In this exercise we ask at which strain along [0001] under uniaxial stress the density of SiGe3 (P-6m2) reaches 4.576 g/cm³, within 0.006 g/cm³. We answer the question with PBEsol calculations in GPAW. For this task, the runs have been set up at -2, -1, 0, +1 and +2 % and at no other settings.

We begin with a run at 0 %, which gives 4.608 g/cm³. Since the value is too high and stretching a crystal usually lowers its density, there is no need to test settings on the other side. The next run, at +2 %, produces 4.543 g/cm³. A linear estimate from the last two runs puts the target at roughly +1.0 %. The nearest setting available is +1 %, which gives 4.576 g/cm³. Since the value now falls within the tolerance, no further runs are needed, and the search finishes after three runs.

Here are all the runs from this section, listed in the order they were carried out.

```
strain (%)	density (g/cm³)
0	4.608
2	4.543
1	4.576
```